# Screening of crystals that contain cadmium for a target transverse speed of sound

The transverse speed of sound of 10 crystals that contain cadmium is computed candidate by candidate at the SevenNet-0 level in SevenNet 0.13.0 until a value of 1.411 km/s within 0.060 km/s is obtained. The following table lists the candidates together with their mean nearest-neighbour distance, taken from earlier calculations.

```
candidate   structure  mean nearest-neighbour distance (Å)
Cd2SbBr          P3m1                               2.8039
Cd2SiGeP4         I-4                               2.3604
Zn3CdO4         P-43m                               2.0420
GaCdCuS3           Cm                               2.3379
MgZn3CdO5          Cm                               2.0197
Ba3CdSb2O9      P-3m1                               2.2120
TiCdSO2        P4/mmm                               2.1933
ZnCd2TeSe2       Imm2                               2.6393
MgZn3Cd2O6         R3                               2.0285
LiMg2Cd3O8        R3m                               2.0863
```

Among crystals that contain cadmium, a lower transverse speed of sound has mostly been found together with a larger mean nearest-neighbour distance in earlier work. The selection is guided accordingly.

1. For MgZn3Cd2O6, chosen as the starting candidate, the transverse speed of sound is found to be 2.396 km/s.
2. As the result is too high, Cd2SiGeP4 is calculated next, its mean nearest-neighbour distance of 2.3604 Å being larger. It yields 2.261 km/s.
3. A larger mean nearest-neighbour distance is sought next because the value is too high, and ZnCd2TeSe2, with a mean nearest-neighbour distance of 2.6393 Å, gives 1.570 km/s.
4. Since this result is too high, a crystal with a larger mean nearest-neighbour distance is selected next: Cd2SbBr, with 2.8039 Å, which gives 1.105 km/s.

The search was concluded without a match. Based on the results obtained and the selection rule applied, the sought crystal is expected to have a mean nearest-neighbour distance between 2.6393 Å and 2.8039 Å, but no untried candidate falls within this interval. The closest result, 1.570 km/s, was obtained for ZnCd2TeSe2.